# Matching a desired minimum direct gap within a set of crystals of two elements

In this example we ask which of 15 crystals of two elements has a minimum direct gap of 5.68 eV, within 0.20 eV. The minimum direct gap is calculated for one candidate at a time, using vdW-DF3-opt2 in Quantum ESPRESSO 7.5.

To guide the search we use the mean atomic mass, which is known for each candidate and shown in the following table.

| candidate | structure | mean atomic mass (u) |
|---|---|---|
| SiSe2 | CdI2 type | 62.0 |
| In2O3 | R-3c | 55.5 |
| CO | P2_13 | 14.0 |
| Cu2O | Cmcm | 47.7 |
| HfO2 | P2_1/c | 70.2 |
| GaN | rock salt | 41.9 |
| NbO2 | I4_1/a | 41.6 |
| BP | wurtzite | 20.9 |
| Si3N4 | P6_3/m | 20.0 |
| SiS2 | CdI2 type | 30.7 |
| SiO2 | CdI2 type | 20.0 |
| CdTe | wurtzite | 120.0 |
| Cu2O | Pn-3m | 47.7 |
| Cu2O | Fd-3m | 47.7 |
| C5Br4 | P2_1/c | 42.2 |

It helps to know a trend seen in earlier results for crystals of two elements: a higher mean atomic mass usually comes with a smaller minimum direct gap. We rely on this trend when picking candidates.

A first calculation is made for CdTe. The result is 0.54 eV. Since the value is too low, the next candidate should have a lower mean atomic mass. We take Cu2O (Cmcm) (47.7 u) and find 1.00 eV. The result falls short of the target. Following the rule of thumb, we move to a lower mean atomic mass and calculate Si3N4, whose mean atomic mass is 20.0 u. The result is 4.49 eV. The result lies below the target. We therefore turn to CO, which has a lower mean atomic mass of 14.0 u, and obtain 5.76 eV. The value of 5.76 eV for CO lies within the tolerance, so no further candidates need to be calculated. The search took four runs.